**Searching crystals that contain zinc for a given density**

The aim is to find, among 13 crystals that contain zinc, a crystal whose density is 4.75 g/cm³, to within 0.10 g/cm³. Candidates are calculated one after the other using rVV10 in the unnamed code. Each candidate's mean atomic mass is already available, as listed here.

```
candidate           mean atomic mass (u)
ZnHgSn2S4 (P4/nmm)                  79.0
ZnCdPb2O4 (I4mm)                    82.0
ZnPbTeSe (R3m)                     119.8
ZnAlGaSiAs4 (I-4)                   61.2
ZnSnS2 (P-6m2)                      62.1
MgZn2Sn3O6 (P3m1)                   50.6
ZnPbS2 (P-6m2)                      84.2
Zn2In2S5 (R3m)                      57.9
ZnHg2S3 (P1)                        93.8
Zn2HgS3 (P1)                        71.3
ZnPb2F6 (I4/mmm)                    66.0
Zn5Ge3O8 (Cm)                       42.0
ZnSnS2 (Pm)                         62.1
```

For crystals that contain zinc, earlier results point to a simple pattern: the mean atomic mass and the density tend to rise together. A higher mean atomic mass mostly means a higher density, and the choice follows from that.

The first crystal calculated is ZnHgSn2S4. Its density is 5.20 g/cm³. Since the result is above the target, a crystal with a lower mean atomic mass comes next. Zn2HgS3, at 71.3 u, gives 5.76 g/cm³. This does not follow the rule of thumb: Zn2HgS3 moves away from the target. Other factors besides the mean atomic mass play a part, so more candidates are tried. Since the result is above the target, a crystal with a lower mean atomic mass comes next. MgZn2Sn3O6, at 50.6 u, gives 5.24 g/cm³. That is above the target. Next comes Zn5Ge3O8, with a lower mean atomic mass of 42.0 u, and it gives 4.77 g/cm³. This crystal is within the tolerance, and the search is complete.